At which volume per atom does the pressure of CaO (rock salt) reach 2.0 GPa, within 0.6 GPa? Runs with PBE+D3(BJ) in the unnamed code answer this. The choice is limited to 13.133, 13.407, 13.652, 13.681, 14.227, 14.688 and 14.769 Å³, since calculations are possible at these settings and at no others.

First, 14.769 Å³: the run gives -7.3 GPa.

It is known that a smaller volume means a higher pressure. Because the current value is too low, the next run used 14.688 Å³ and obtained -6.9 GPa.

The last two runs, joined by a straight line, point to about 12.886 Å³. At 13.133 Å³, the nearest available setting, the result is 5.0 GPa.

By a straight line through the last two runs, the target lies at about 13.525 Å³. Taking the nearest setting, 13.407 Å³, the result is 2.4 GPa.

That result is within the tolerance, and the search stops after four runs.